## Crystals of three elements: selection by mean nearest-neighbour distance

The search covers 8 crystals of three elements and seeks a mean nearest-neighbour distance of 2.3736 Å, within 0.0200 Å. Each step is one PBEsol calculation in the unnamed code. The mean atomic mass of each candidate is already known:

| candidate | structure | mean atomic mass (u) |
|---|---|---|
| Ti2WSi6 | C222 | 50 |
| Hf4CN3 | Pm-3m | 96 |
| Zr3HfSe8 | Pmmm | 90 |
| CuAg2Ru | P3m1 | 95 |
| K6MnO4 | P6_3mc | 32 |
| Hg3SeS2 | Imm2 | 124 |
| SrVBi2 | I4/mmm | 139 |
| HfPb3O8 | Immm | 77 |

Earlier results for crystals of three elements show that those with a higher mean atomic mass mostly have a larger mean nearest-neighbour distance. This guides the choice.

1. The search starts with Ti2WSi6, which gives 2.5302 Å.
2. Too high, so next a crystal with a lower mean atomic mass: K6MnO4, at 32 u. It gives 2.3677 Å.

That is the crystal we were looking for, found after two runs.